We seek, among 11 films with (100) faces that contain sulfur, a crystal whose electron affinity is 3.7 eV to within 0.1 eV. Each candidate is calculated in turn using HSE06@PBE in GPAW 26.7.0. Structural relaxation was carried out separately, with PBE, prior to these calculations. The table lists the band gap of every candidate, taken from earlier calculations.

| candidate | crystal structure | film | band gap (eV) |
|---|---|---|---|
| Si3SO5(100) | – | 13 Å, S at the surface | 1.6 |
| BaS2(100) | Cmmm | 8.6 Å | 1.9 |
| Pb2SeS(100) | Pmmn | 8.6 Å | 1.9 |
| LaLuS3(100) | P2_1/m | 6.9 Å | 3.3 |
| CsCSN(100) | – | 8 Å, S at the surface | 5.0 |
| Pb5SeS4(100) | C2/m | 18.5 Å | 1.2 |
| Mg4ZnS5(100) | C2/m | 21.2 Å | 2.4 |
| Zr3S2O4(100) | – | 7 Å, S at the surface | 2.6 |
| Li3PSe2S2(100) | P-42_1m | 15.4 Å | 2.8 |
| MgBe2Pb2S5(100) | C2/m | 19.3 Å | 1.0 |
| Ga2TeS2(100) | I4_1md | 14.5 Å | 2.7 |

In earlier results for films with (100) faces that contain sulfur, crystals with a larger band gap mostly have a smaller electron affinity. This rule, which applies to films with (100) faces that contain sulfur, directs the search. The first candidate is Mg4ZnS5(100). Its electron affinity comes out as 3.4 eV. The result is below target, so a smaller band gap is called for. BaS2(100) has 1.9 eV and comes out at 2.1 eV. The result for BaS2(100) moved away from the target, against the rule of thumb. The band gap is therefore not the only factor. The search continues. Since the value is too low, Pb5SeS4(100) is tried next, having a smaller band gap of 1.2 eV. It yields 3.8 eV. The result meets the target of 3.7 eV, so this is the crystal that was looked for.